Our question is which of 12 crystals that contain strontium has a formation energy of -2.9047 eV/atom, allowing a tolerance of 0.1000 eV/atom. We calculate the formation energy with PBEsol in Quantum ESPRESSO, one candidate after another. Before we start, it helps to look at what earlier calculations tell us. The following table gives the volume per atom for each candidate.

<table>
<tr><th>candidate</th><th>structure</th><th>volume per atom (Å³)</th></tr>
<tr><td>SrCa6Ge</td><td>P4/mmm</td><td>35.1</td></tr>
<tr><td>Sr2ScRuO6</td><td>C2/m</td><td>12.5</td></tr>
<tr><td>BaSrTi2O6</td><td>I4mm</td><td>12.3</td></tr>
<tr><td>BaSrCu4O4</td><td>I-4m2</td><td>15.3</td></tr>
<tr><td>BaSrHf2Pt4Bi4</td><td>R3m</td><td>26.0</td></tr>
<tr><td>SrLiGaP2</td><td>I-4m2</td><td>19.2</td></tr>
<tr><td>Ba2SrCaNb4O12</td><td>I4/mmm</td><td>13.2</td></tr>
<tr><td>BaSrBrN</td><td>P2/m</td><td>26.3</td></tr>
<tr><td>Sr3NCl3</td><td>Pm-3m</td><td>25.9</td></tr>
<tr><td>Sr3MgFe2O6</td><td>P4/mmm</td><td>13.2</td></tr>
<tr><td>SrCaTa2O6</td><td>Amm2</td><td>12.0</td></tr>
<tr><td>BaSrZrHfO6</td><td>F-43m</td><td>14.2</td></tr>
</table>

Earlier work on crystals that contain strontium shows a trend that helps here, since a larger volume per atom tends to come with a higher formation energy. Following this trend, we can pick the next candidate more sensibly.

We begin with BaSrCu4O4, whose formation energy comes out as -1.3774 eV/atom. Since the result is too high, the next candidate should have a smaller volume per atom. SrCaTa2O6, at 12.0 Å³, gives -2.8861 eV/atom. So this is the crystal we were looking for, with a result close enough to -2.9047 eV/atom. The search took two runs.